Which of 13 crystals that contain gallium has a mean nearest-neighbour distance of 2.58 Å, within 0.02 Å? To answer this, the mean nearest-neighbour distance is calculated for one candidate at a time with WC in Quantum ESPRESSO.

The table below gives the mean atomic mass of each candidate, which is available in advance.

| candidate | mean atomic mass (u) |
|---|---|
| Ga2Au (antifluorite) | 112.1 |
| Ga3P2N (I-4m2) | 47.5 |
| KGaIn2 (F-43m) | 84.6 |
| YGa2 (P6/mmm) | 76.1 |
| La3GaO (Pm-3m) | 100.5 |
| GaBiN2 (P4/mmm) | 76.7 |
| GaBP2 (P3m1) | 35.6 |
| Ga3SbN4 (P-43m) | 48.4 |
| ZnGa2 (fluorite) | 68.3 |
| Sc2GaInN4 (Cmmm) | 41.3 |
| Sc3GaO (Pm-3m) | 44.1 |
| GaInP2 (P3m1) | 61.6 |
| Ga3SbP2 (I-4m2) | 65.5 |

Previous results show a trend within crystals that contain gallium: a higher mean atomic mass mostly goes with a larger mean nearest-neighbour distance. The search uses this to choose.

For the first candidate, KGaIn2, the mean nearest-neighbour distance comes out as 3.21 Å.

A lower mean atomic mass is needed after this high result, and GaBP2, at 35.6 u, is calculated next, giving 2.08 Å.

Joining the last two results by a straight line gives a mean atomic mass of roughly 57.3 u for the target. With a mean atomic mass of 61.6 u, GaInP2 is the closest of those left, and its result is 2.42 Å.

A linear estimate puts the target at a mean atomic mass of about 73.8 u. Of the remaining crystals, YGa2 is nearest, at 76.1 u, and it yields 2.65 Å.

A straight line through the last two results places the target at a mean atomic mass of about 71.7 u. Of the remaining candidates, ZnGa2 comes closest (68.3 u), and it gives 2.59 Å.

This crystal is therefore the one sought, and the search ends.